**Search of crystals that contain magnesium for a crystal of given formation energy**

The aim is to find, among 12 crystals that contain magnesium, a crystal with a formation energy of −3.1474 eV/atom, to within 0.0900 eV/atom. Each candidate is calculated in turn with MACE-MPA-0 in MACE 0.3.16. Earlier calculations supply the following mean nearest-neighbour distances for the candidates.

```
candidate           mean nearest-neighbour distance (Å)
PrMg3 (Fm-3m)                                      3.21
MgPbSe2 (R-3m)                                     2.88
MgSeO4 (Cmcm)                                      1.73
MgSiP2 (I-42d)                                     2.34
MgZnAl4S8 (F-43m)                                  2.40
RbMg4As2P (P4/mmm)                                 2.78
Mg3Te2Se (P6_3mc)                                  2.71
Eu2MgO3 (Immm)                                     2.31
BaLi2MgAsPO8 (P3)                                  1.81
MgHfSi2O7 (C2)                                     1.72
BaMgSe2 (R-3m)                                     2.97
Mg4ZnCdO6 (P1)                                     2.00
```

Earlier results for crystals that contain magnesium show that those with a larger mean nearest-neighbour distance mostly have a higher formation energy. I use this to guide the choice.

1. I start with MgPbSe2, which gives −0.8713 eV/atom.
2. That is too high, so I turn to a crystal with a smaller mean nearest-neighbour distance: MgHfSi2O7, at 1.72 Å. It gives −3.1730 eV/atom.

This is the crystal I was looking for, so the search ends here.